Using PBEsol in the unnamed code, I searched for the share of Zr replaced by Ti at which the calculated band gap of ZrZnN2 (P3m1) equals 1.387 eV to within 0.050 eV. Calculations can be carried out only at the following settings: 0, 33.3, 66.7 and 100 %.

The first run, at 100 %, gave 1.034 eV.

My first run, at an end of the range of settings, fell short of the target. With every remaining setting on one side of it, I continued with 66.7 % and obtained 1.377 eV. The result agrees with the target within the tolerance, and the search was complete after two runs.